# Setting the pressure to reach a chosen volume per atom in Ga2InBN4 (P3m1)

At which pressure does the volume per atom of Ga2InBN4 (P3m1) come to 10.80 Å³? We accept results within 0.03 Å³. The calculations use PET-MAD-S 1.6 in UPET. The runs are limited to 0, 4, 8 and 12 GPa.

The first result, at 0 GPa, is 11.04 Å³.

The value so far is too high. We know that pressure lowers the volume per atom. So the next run used 4 GPa. It gave 10.81 Å³.

This is within the tolerance, and the search is finished.